# Finding a target transverse speed of sound among crystals that contain zinc

We calculate the transverse speed of sound of 15 crystals that contain zinc one after another, with PBEsol in VASP, until one lands within 0.100 km/s of 1.796 km/s. Earlier calculations give the mean nearest-neighbour distance of each candidate:

```
candidate,mean nearest-neighbour distance (Å)
ZnFe3C (Pm-3m),2.0178
Zn3HgSeS3 (P3m1),2.3652
ZnAgPS4 (I-4),2.1580
MgZnO2 (P4/nmm),2.1057
ZnCS3 (R-3c),1.8611
Zn2Si2AsP3 (C2),2.2905
Zn2InCuS4 (I-42m),2.3147
ZnCdSn2As4 (I-4),2.5243
Zn3Se2S (I-4m2),2.3870
MgZnCd2Te4 (P-4m2),2.7398
MgZnTe2 (R3m),2.6707
Zn3Te2S (P3m1),2.4723
Mg5Zn2O7 (R-3m),2.1060
ZnBeS2 (Pmc2_1),2.1546
ZnCd3Se4 (P-43m),2.5251
```

In crystals that contain zinc, a larger mean nearest-neighbour distance usually comes with a lower transverse speed of sound, according to earlier results. The search relies on this.

The search begins with ZnAgPS4, whose transverse speed of sound is 2.189 km/s. The result exceeds the target. We move to a larger mean nearest-neighbour distance and pick Zn2Si2AsP3 (2.2905 Å), which gives 3.709 km/s. Contrary to the guide, the result for Zn2Si2AsP3 drifts from the target. The mean nearest-neighbour distance is only part of the picture. Since the value is too high, we choose MgZnCd2Te4, whose mean nearest-neighbour distance is larger at 2.7398 Å. Its result is 1.695 km/s. A straight line through the last two results puts the target at a mean nearest-neighbour distance of about 2.7173 Å. Of the remaining candidates, MgZnTe2 comes closest (2.6707 Å) and gives 1.857 km/s. This crystal meets the target of 1.796 km/s. The search ends after four runs.